**Screening crystals of three elements for a target density**

This memo tracks a search over 11 crystals of three elements. Target density: 4.11 g/cm³, within 0.20 g/cm³. Runs use SevenNet-0+D3(BJ) in SevenNet, one crystal at a time.

For every candidate, the mean atomic mass is known in advance. It is given below.

| candidate | structure | mean atomic mass (u) |
|---|---|---|
| RbLiS | P4/nmm | 41 |
| CuAgCl2 | P-4m2 | 61 |
| NbBiO4 | P2/c | 61 |
| SiGeO4 | R-3m | 27 |
| HfTiO4 | I-4m2 | 48 |
| SnSiO4 | Pmmm | 35 |
| InCuO2 | R-3m | 53 |
| RhAsTe | P2_13 | 102 |
| ScAlN2 | R-3m | 25 |
| Al3BiO6 | R3 | 39 |
| W2SeS3 | P-3m1 | 90 |

Earlier results for crystals of three elements show that a higher mean atomic mass mostly goes with a higher density. This guides the choice.

HfTiO4 is calculated first and gives 6.27 g/cm³. Above target. Next candidate: ScAlN2, whose mean atomic mass is lower at 25 u. Result: 4.23 g/cm³. The target was 4.11 g/cm³. This crystal meets it, so the search stops.